Of 13 crystals that contain potassium, one is sought whose formation energy comes to -1.069 eV/atom, within 0.100 eV/atom. Each candidate is calculated in turn with PBEsol in ABINIT.

The volume per atom of each candidate is known from earlier calculations and is listed below.

```
candidate	structure	volume per atom (Å³)
KNbSe3	R3m	26.5
K2BaGeO4	I-4	20.0
RbKIBr	P4/mmm	42.0
KLaTi2O6	I-42m	11.7
K3Mo2BrO7	P6_3/mmc	18.5
KSrTi2O6	P4/mmm	11.9
KClO3	Pnma	17.3
K2TaNbO6	Amm2	12.7
K2CuBiI6	Fm-3m	39.3
KAgCl2	Cm	31.8
KSnSb	P6_3mc	35.8
KSnP	P6_3mc	28.9
KPTeH2O3	Cm	16.3
```

Earlier results for crystals that contain potassium show that those with a larger volume per atom mostly have a higher formation energy. This guides the choice among the candidates.

The search starts with KPTeH2O3, which gives -1.431 eV/atom.

Too low, so the search moves to a larger volume per atom. The choice is K2BaGeO4, with 20.0 Å³, which gives -1.992 eV/atom.

The rule of thumb fails for K2BaGeO4, whose result moved away from the target. The volume per atom does not settle the matter alone. To raise the result, a crystal with a larger volume per atom is taken: KAgCl2 (31.8 Å³). Its result is -1.111 eV/atom.

This is the crystal that was looked for, and the search stops here.